We search among 12 crystals that contain magnesium for one with a refractive index at 589 nm with excitons of 2.771 within 0.040, computing one candidate after the other with HSE06+BSE in VASP 6.6.1. The calculations start from structures already relaxed with r2SCAN. The candidates and their known mean atomic masses:

| candidate | mean atomic mass (u) |
|---|---|
| Mg3Zn2O5 (Immm) | 28.37 |
| MgSe (NiAs type) | 51.64 |
| SrMgO2 (Cmcm) | 35.98 |
| MgZn2O3 (Cmc2_1) | 33.84 |
| MgS (NiAs type) | 28.18 |
| MgC2 (rutile) | 16.11 |
| MgSe (zinc blende) | 51.64 |
| MgTe (NiAs type) | 75.95 |
| MgZn3O4 (Pmmm) | 35.56 |
| MgSiO3 (Cmcm) | 20.08 |
| MgGeN2 (I-42d) | 31.24 |
| MgO (NiAs type) | 20.15 |

Earlier results on crystals that contain magnesium guide the search. In that group, crystals whose mean atomic mass is higher mostly have a higher refractive index at 589 nm with excitons.

The search begins with MgGeN2 and obtains 2.314. Too low, so we turn to a higher mean atomic mass and pick MgSe (NiAs type) (51.64 u). The result is 2.794. With this the target 2.771 is reached, and this crystal is our answer. The search uses two runs.